We're searching for the biaxial strain in the (001) plane that gives Al2InN3 (Cc) an effective hole mass of 0.77 mₑ, plus or minus 0.01 mₑ, by running PBEsol in Quantum ESPRESSO at several settings. We can only run the calculation at a fixed set of settings, namely -2.25, -1.5, -0.75 and 0 %.

Starting at -1.5 %, the result is 0.73 mₑ. That's too low, but one run doesn't tell us which way to go, so we try -2.25 % next. It gives 0.77 mₑ. Since this is within the tolerance of the target value, there is no need for another run.